It was to be found at which strain along [001] under uniaxial stress the density of LaYAl2O6 (I-42m) comes to 6.059 g/cm³, within 0.006 g/cm³. For this, calculations were run with PBEsol in Quantum ESPRESSO. The settings at which runs are possible are limited to -4.5, -3, -1.5 and 0 %.

The first run, at -4.5 %, gave 6.102 g/cm³.

It is known that stretching a crystal usually lowers its density. With the current value too high, the search was therefore moved to -3 %, where 6.070 g/cm³ was found.

This moved toward the target but not far enough, and the next run was made further on, at -1.5 %. It gave 6.038 g/cm³.

The search ended without a suitable setting. The results for -3 % and -1.5 %, which are neighbours among the available settings, enclose the target of 6.059 g/cm³, yet both lie outside the tolerance. -3 % comes closest, at 6.070 g/cm³, and linear interpolation between the two gives about -2.5 % for the target.